# Tuning the Fermi velocity of HgSnTeSe (Pmm2) by strain along [010] under uniaxial stress

At which strain along [010] under uniaxial stress does the Fermi velocity of HgSnTeSe (Pmm2) equal 7.257 ×10⁵ m/s, within 0.020 ×10⁵ m/s? The question is answered by PBE+D3(BJ) calculations in VASP. The setting can take only the values 0, +1.5, +3 and +4.5 %, and no others are available for calculation.

A first calculation at 0 % gives a value of 6.880 ×10⁵ m/s.

The value from the first run was too low, and that run already used an extreme setting. So the search can only go one way. +3 % comes next and gives 7.253 ×10⁵ m/s. As this is within the tolerance of the target value, no further runs were made. The search required two runs.